Screening arsenic-doped crystals for a target maximum gap near the Fermi level

The question is which of 13 arsenic-doped crystals has a maximum gap near the Fermi level of 0.793 eV, within 0.040 eV. The maximum gap near the Fermi level is calculated for one candidate at a time with PBE in the unnamed code. Values of change in volume per atom known from earlier calculations are listed below for each candidate:

| candidate | crystal structure | defect | change in volume (%) |
|---|---|---|---|
| Hf2TiSnO8 | P2 | As-doped, cell of 48 atoms | 1.942 |
| ZnAlInSe4 | I-4 | As-doped, cell of 35 atoms | -0.204 |
| SnP2O7 | P-1 | As-doped, cell of 40 atoms | 2.657 |
| TaNO | P2_1/c | As-doped, cell of 24 atoms | 3.882 |
| Si7Ge8Sn | Cm | As-doped, cell of 32 atoms | 0.262 |
| PbSe | rock salt | As-doped, cell of 32 atoms | -0.751 |
| SnSe2 | I-42d | As-doped, cell of 30 atoms | -1.736 |
| MgCdS2 | P3m1 | As-doped, cell of 36 atoms | 0.800 |
| Pb4TeSeS2 | R3m | As-doped, cell of 32 atoms | -0.846 |
| HgTe | P3_221 | As-doped, cell of 24 atoms | -3.809 |
| Zn3Cd8HgSe10S2 | P1 | As-doped, cell of 24 atoms | -0.250 |
| Ga5InN6 | P3m1 | As-doped, cell of 36 atoms | 4.316 |
| AlGaIn2N4 | Pm | As-doped, cell of 32 atoms | 4.334 |

Earlier results for arsenic-doped crystals indicate that those with a larger change in volume per atom mostly have a larger maximum gap near the Fermi level, and the choice was guided by this.

For As-doped Zn3Cd8HgSe10S2, taken as the first candidate, 0.417 eV is obtained. As the result is below the target, As-doped Hf2TiSnO8 was chosen next for its larger change in volume per atom (1.942 %). This gives 0.811 eV. The search therefore stops here, since this is the crystal that was sought.